Calculations with SG4 in VASP are used to locate the thickness of a film with (100) faces at which the ionisation energy of TeO2 (P2_12_12_1) equals 6.485 eV to within 0.010 eV. All calculations used structures relaxed beforehand with HSE06. Runs are available only at 4.3, 6.4, 8.6 and 10.7 Å.

We begin at 6.4 Å and obtain 6.337 eV. The value falls short of the target. With a single point the direction is unknown, so the next run is at 4.3 Å, giving 5.876 eV. The step went the wrong way. At 8.6 Å, on the other side, the result is 6.478 eV. The search is complete after three runs, since this value is within the tolerance.

For reference, the runs are listed below in the order performed.

```
thickness (Å)	ionisation energy (eV)
6.4	6.337
4.3	5.876
8.6	6.478
```